Which of 12 tantalum-doped crystals that contain oxygen has a change in volume per atom of −0.9 %, within 0.1 %? We calculate the change in volume per atom for one candidate at a time with r2SCAN in the unnamed plane-wave code.

Before starting, we gather the distances to the site's neighbours of the candidates from earlier calculations, as shown in the table below.

| candidate | crystal structure | defect | mean distance to neighbours (Å) |
|---|---|---|---|
| MgCdSn2O6 | R3 | Ta-doped, cell of 40 atoms | 2.012 |
| Bi2SeO2 | I4/mmm | Ta-doped, cell of 25 atoms | 1.938 |
| LaSbO4 | Pbcn | Ta-doped, cell of 48 atoms | 2.002 |
| BaZrO3 | I4/mcm | Ta-doped, cell of 40 atoms | 2.021 |
| SrTiO3 | I4/mcm | Ta-doped, cell of 40 atoms | 2.641 |
| Sr2ZnMoO6 | I4/m | Ta-doped, cell of 40 atoms | 1.977 |
| WO3 | Pmmn | Ta-doped, −1% biaxial strain in the (100) plane, cell of 32 atoms | 1.962 |
| MgMoO4 | C2/m | Ta-doped, cell of 24 atoms | 1.847 |
| IrWO5 | Amm2 | Ta-doped, cell of 28 atoms | 1.978 |
| ScVO4 | I4_1/amd | Ta-doped, cell of 36 atoms | 1.831 |
| Sr2Ti3O8 | C2/m | Ta-doped, cell of 26 atoms | 2.006 |
| ThGeO4 | I4_1/amd | Ta-doped, cell of 36 atoms | 2.242 |

Within tantalum-doped crystals that contain oxygen, earlier results show the distances to the site's neighbours and changes in volume per atom mostly moving in opposite directions, with a larger distance to the site's neighbours usually meaning a smaller change in volume per atom. This is what guides our choice.

1. Ta-doped MgCdSn2O6 goes first, with a change in volume per atom of 0.7 %.
2. The value is too high. Ta-doped ThGeO4 has a larger distance to the site's neighbours, namely 2.242 Å, so it comes next, giving −3.2 %.
3. Drawing a straight line through the last two points, we expect the target at a distance to the site's neighbours of roughly 2.106 Å. Ta-doped BaZrO3, with 2.021 Å, is nearest among those left. Its result is −0.9 %.

This crystal meets the target of −0.9 % within the tolerance, which ends the search after three runs.